Goal of this search: a volume per atom of 14.428 Å³ for CuAg (P2_1/m), with a tolerance of 0.005 Å³. The setting varied is strain along [001] under uniaxial stress. Calculations use r2SCAN in VASP 6.6.1. Only a limited set of settings is available. It consists of -1.5, -0.75, 0, +0.75 and +1.5 %.

At 0 %, the first run gives 14.456 Å³.
Our value is too high. Because stretching a crystal usually gives it more volume, the search moves toward −1.5 %. That run gives 14.410 Å³.
Next comes a linear estimate. The last two runs point to about −0.91 %. At −0.75 %, the closest setting, the result is 14.429 Å³.
That is close enough to 14.428 Å³. The search stops after three runs.